Which of 10 crystals that contain zinc has a band gap of 2.185 eV, to within 0.070 eV? To answer this, the band gap is calculated with PBE+rVV10L+U in VASP for one candidate at a time. Prior to these calculations, all structures were relaxed with PBEsol.

The mean atomic mass of each candidate, already known, is listed in the following table.

<table>
<tr><th>candidate</th><th>structure</th><th>mean atomic mass (u)</th></tr>
<tr><td>ZnGeN2</td><td>R-3m</td><td>41.5</td></tr>
<tr><td>Zn2TeSe</td><td>P2</td><td>84.3</td></tr>
<tr><td>ZnSe</td><td>zinc blende</td><td>72.2</td></tr>
<tr><td>Zn4SeS3</td><td>P-43m</td><td>54.6</td></tr>
<tr><td>Zn2SeS</td><td>P2</td><td>60.4</td></tr>
<tr><td>MgZnO2</td><td>P3m1</td><td>30.4</td></tr>
<tr><td>ZnS</td><td>zinc blende</td><td>48.7</td></tr>
<tr><td>Zn6Te2Se3S</td><td>P1</td><td>76.4</td></tr>
<tr><td>Zn6TeSe3S2</td><td>P2</td><td>68.4</td></tr>
<tr><td>MgZn3Te2Se2</td><td>P3m1</td><td>79.2</td></tr>
</table>

Among crystals that contain zinc, a higher mean atomic mass has in earlier results mostly gone together with a smaller band gap. The search draws on this tendency.

The first calculation, for Zn6Te2Se3S, gives a band gap of 0.685 eV. This result is too low, so a crystal with a lower mean atomic mass is taken next: ZnGeN2, with a mean atomic mass of 41.5 u. It gives 1.018 eV. To raise the result, the search moves to a lower mean atomic mass, selecting MgZnO2 (30.4 u). The value obtained is 2.229 eV. Accordingly, this is the crystal that was looked for, and no further candidates need be examined.